For ZrGeO4 (Cmmm), which pressure brings the lattice parameter a to 6.5038 Å, within 0.0030 Å? We calculate it with PBEsol, using VASP 6.6.1. Any run has to use one of 0, 1.5, 3, 4.5 and 6 GPa. Settings in between are not available.

The first run, at 6 GPa, gives 6.4753 Å. The current value is too low, and pressure usually shortens the lattice parameters. So the next run uses 4.5 GPa. The result is 6.4899 Å. A linear estimate through the last two runs points to about 3.1 GPa. We run the nearest setting, 3 GPa, and obtain 6.5051 Å. That is within the tolerance, so the search stops here.

The following table puts the runs described above side by side, in the sequence they were made.

| pressure (GPa) | a (Å) |
|---|---|
| 6 | 6.4753 |
| 4.5 | 6.4899 |
| 3 | 6.5051 |